Which of 8 crystals of space group Pa-3 has an elastic constant C12 of 77 GPa, within 2 GPa? The elastic constant C12 is calculated with PET-OMAD-S in UPET, one candidate at a time.

Earlier calculations give the volume per atom of each candidate, listed below.

```
candidate  volume per atom (Å³)
SnO2                      11.12
CuSe2                     18.35
NiAs2                     15.59
HgSe2                     24.99
FeS2                      12.59
FeTe2                     19.91
CoSe2                     15.65
NiP2                      13.13
```

Earlier results for crystals of space group Pa-3 show that those with a larger volume per atom mostly have a lower elastic constant C12. This guides the choice of candidates.

We start with CoSe2: 67 GPa. The result falls short of the target. Moving to a smaller volume per atom, we take NiAs2 (15.59 Å³), which gives 76 GPa. The search therefore ends: this is the crystal sought.